Calculations with PET-MAD-S 1.6 in UPET were used to determine the biaxial strain in the (11-20) plane at which the density of Ga4InSb4As (R3m) reaches 5.539 g/cm³, within 0.006 g/cm³. No settings other than -0.5, 0, +0.5 and +1 % were considered in the calculations.

At 0 %, the first run yields 5.497 g/cm³. The next run used -0.5 %, which gave 5.536 g/cm³. This setting was chosen on the side indicated by physics, since stretching a crystal usually lowers its density and the preceding value was too low. The deviation from the target is within the tolerance. The search was therefore closed.